### Pt2Si (I4/mmm): pressure required for a given lattice parameter a

We look for the pressure at which Pt2Si (I4/mmm) has a lattice parameter a of 3.884 Å, within 0.001 Å. The runs use LDA in Quantum ESPRESSO. Only the following settings are available for calculation: 0, 2.5, 5 and 7.5 GPa.

The first run, at 0 GPa, gives 3.903 Å.

The last result is too high, and pressure usually shortens the lattice parameters. Accordingly, 5 GPa is tried next. It yields 3.884 Å. The deviation from the target 3.884 Å is within the tolerance. The search ends here.